The task is to bring the in-plane stress of Cu3AgBr4 (P-43m) to -0.646 GPa, within 0.060 GPa, by changing the biaxial strain in the (001) plane. Each run is a GFN1-xTB calculation in tblite 0.8.0. The available settings are -2, -1, +1 and +2 %. Runs at any other setting are not possible.

We start at +2 %. The result is 0.607 GPa. The last run gives a value that is too high. The next setting follows from the fact that more stretching needs more tensile stress. It is -1 %, and it gives -0.310 GPa. A straight line through the last two runs reaches the target at about -2.1 %. The nearest available setting is -2 %. It gives -0.619 GPa. That is within the tolerance, so the search stops here.